Which biaxial strain in the (110) plane brings the density of KBiF6 (P4_2/mcm) to 4.221 g/cm³ within 0.020 g/cm³? Runs with PET-MAD-S 1.6 in UPET answer this. Calculations exist for -3, -1.5, 0, +1.5 and +3 % and for no other settings.

First run: 0 %, giving 4.294 g/cm³. So far the result is too high. We know that stretching a crystal usually lowers its density. This points to +3 %, which gives 4.151 g/cm³.

A straight line through the last two points gives about +1.5 %. The nearest available setting is +1.5 %. It yields 4.216 g/cm³. This lies within the tolerance of the target. The search took three runs.